Among 11 crystals that contain boron, I looked for one with a transverse speed of sound of 3.2 km/s (within 0.1 km/s), calculating candidates one by one with PET-OMat-S in UPET 0.3.1. The table below gives the volume per atom of the candidates, taken from earlier calculations.

\begin{tabular}{lr}
\hline
candidate & volume per atom (Å³) \\
\hline
Al2BAsP2 (I-4m2) & 18.349 \\
Ta5SiB2 (I4/mcm) & 14.124 \\
NiB (Cmcm) & 8.024 \\
Co3B (P-3m1) & 9.595 \\
AlGaB2N4 (Pm) & 8.580 \\
In3B2As5 (R3m) & 22.977 \\
Al3GaB2N6 (P31m) & 9.096 \\
Rh2B (Pnnm) & 12.102 \\
Al8Si5B (R-3m) & 20.000 \\
VB2 (P6/mmm) & 7.862 \\
AlIn2BP4 (Cm) & 20.755 \\
\hline
\end{tabular}

The choice of the next candidate is guided by earlier results for crystals that contain boron, in which a larger volume per atom mostly coincided with a lower transverse speed of sound. The calculation for VB2, the first candidate, gives 6.7 km/s. That is too high, so the next candidate should have a larger volume per atom: AlIn2BP4, at 20.755 Å³. It gave 3.2 km/s. This is the crystal in question, and the search ends after two runs.